To find which of 11 crystals that contain magnesium reaches a maximum zone-centre phonon frequency without LO shift of 691.41 cm⁻¹ within 70.00 cm⁻¹, the candidates are calculated in turn with HSE06 in the unnamed code. For each candidate, the mean nearest-neighbour distance is already known from previous calculations and is listed below.

```
candidate	structure	mean nearest-neighbour distance (Å)
MgC2	C2/m	1.5656
MgSn3C4N8	R-3m	1.5282
MgSiO3	Cmcm	1.8395
Mg3CdTe4	P-43m	2.8039
MgP2O6	C2/m	1.5733
Mg2GaAgTe4	I-42m	2.6994
MgTa2O6	C2/m	1.8781
Y3Mg2Sn	P-3m1	3.1746
MgBi2O6	C2/m	2.0142
MgCu2SiSe2S2	Fmm2	2.2673
MgTiF6	R-3	1.8781
```

For crystals that contain magnesium, earlier results indicate that the maximum zone-centre phonon frequency without LO shift is mostly lower where the mean nearest-neighbour distance is larger. The search uses this to decide which candidate to try.

The first calculation is for Mg3CdTe4. Its maximum zone-centre phonon frequency without LO shift comes out as 268.96 cm⁻¹.

Since the value is too low, a candidate with a smaller mean nearest-neighbour distance is chosen next. This is MgCu2SiSe2S2, whose mean nearest-neighbour distance is 2.2673 Å, and its result is 482.46 cm⁻¹.

From the last two points, a straight line predicts a mean nearest-neighbour distance of roughly 1.7421 Å. The nearest remaining crystal is MgSiO3, with 1.8395 Å. It yields 836.98 cm⁻¹.

By a straight line through the two latest results, the target lies near a mean nearest-neighbour distance of 2.0152 Å. So next is MgBi2O6, at 2.0142 Å: 714.04 cm⁻¹.

That meets the target of 691.41 cm⁻¹ within the tolerance, and the search stops after four runs.